Targeting a specified mean nearest-neighbour distance in CaClF (P4/nmm) through control of pressure

The aim is to find the pressure at which the mean nearest-neighbour distance of CaClF (P4/nmm) reaches 2.4632 Å, within 0.0030 Å. This is determined by a series of PET-OMAD-S+D3(BJ) calculations in UPET 0.3.1. Within this study, a crystal can be evaluated at 0, 2, 4 and 6 GPa only.

Starting at 0 GPa, one obtains 2.5094 Å. So far the value is too high. It is known that pressure usually brings the atoms closer together. The search therefore moves to 4 GPa, and the result is 2.4724 Å. The previous step went the right way without going far enough. A run at 6 GPa, beyond it, yields 2.4561 Å. Although 2.4632 Å lies between the results for 4 GPa and 6 GPa, which are adjacent among the available settings, neither result falls within the tolerance. Of the two, 6 GPa comes closest, with 2.4561 Å. Interpolating linearly gives an estimate of about 5.1 GPa.